Runs with CHGNet 0.3.0 in the chgnet package are used to find the strain along [110] under uniaxial stress that brings the mean nearest-neighbour distance of BaO2 (I4/mmm) to 1.9136 Å, within 0.0004 Å. Calculations are available only at -1.5, -0.75, 0, +0.75 and +1.5 %.

A first run at -0.75 % yields 1.9158 Å. The result lies above the target, and one run cannot tell which way to move. Trying -1.5 % gives 1.9190 Å. By a straight line through the last two points the target lies at about -0.23 %. The run at 0 %, nearest to it, gives 1.9137 Å. This meets the target of 1.9136 Å within the tolerance after three runs.